### How the biaxial strain in the (100) plane must be set to reach the wanted strain normal to the plane in GaAlAs2 (Cm)

We seek the biaxial strain in the (100) plane at which GaAlAs2 (Cm) has a strain normal to the plane of -0.39 % (tolerance 0.07 %). The strain normal to the plane is calculated with PBEsol, using GPAW. Only -1.6, -0.8, +0.8 and +1.6 % may be used as settings for the runs.

At -1.6 % the result is 0.76 %.

So far the result is too high, and a crystal that is stretched in a plane usually gets thinner across it. This points to -0.8 %, where we obtain 0.38 %.

A straight line through the two latest results meets the target near +0.82 %, so the next run is at +0.8 %: -0.36 %.

This falls within the tolerance, which ends the search.